Biaxial strain in the (001) plane needed for a chosen volume per atom in CeO2 (fluorite)

Which biaxial strain in the (001) plane brings the volume per atom of CeO2 (fluorite) to 13.45 Å³ within 0.02 Å³? Runs with PET-OMat-S+D3(BJ) in UPET answer this. We can only run the calculations at -1, -0.5, 0, +0.5 and +1 %.

At 0 %, the first run gives 13.35 Å³.

The current value is too low, and stretching a crystal usually gives it more volume. We therefore try +0.5 % and get 13.45 Å³. The result meets the tolerance. We stop here.